At which biaxial strain in the (100) plane does the strain normal to the plane of HfRh3Ir3As4 (Amm2) come to 2.5 %, within 0.3 %? This is answered by PBE calculations carried out in GPAW 26.7.0. The settings available for runs are limited to -2, -1, +1 and +2 %.

The first run, at −1 %, gives 1.3 %. It is known that a crystal that is stretched in a plane usually gets thinner across it. With the current value too low, −2 % was therefore chosen next, and 2.5 % was obtained. Since the target is reached within the tolerance, the search is complete.